We look for the thickness of a film with (11-20) faces that brings the ionisation energy of MgBeO2 (P3m1) to 5.64 eV, allowing a deviation of 0.01 eV. Each run uses LDA in GPAW 26.7.0. All crystal structures had first been relaxed with PBEsol, and the calculations start from these. The available settings are 4.5, 7.5, 10.5 and 13.5 Å, and no other values can be run.

At 4.5 Å, the first calculation gives 5.78 eV.

Next comes 7.5 Å, which gives 5.64 eV. It is chosen because the first run, made at the extreme setting, gave a value that was too high, so only settings on the opposite side are left to try.

This meets the target of 5.64 eV within the tolerance, and the search ends.